I wanted to find the biaxial strain in the (0001) plane at which the in-plane stress of Al2SbP (R3m) reaches 1.1 GPa, within 0.2 GPa, using PET-OMat-S calculations in UPET 0.3.1. The available settings are limited to -2, -1, +1 and +2 %, and I have no runs at any other value.

I began with a run at +2 %, which gave 2.5 GPa. So far the result is too high. It is known that more stretching needs more tensile stress. On that basis I continued with +1 %, which gave 1.2 GPa. The result lies within the tolerance of the target, so no further runs are needed.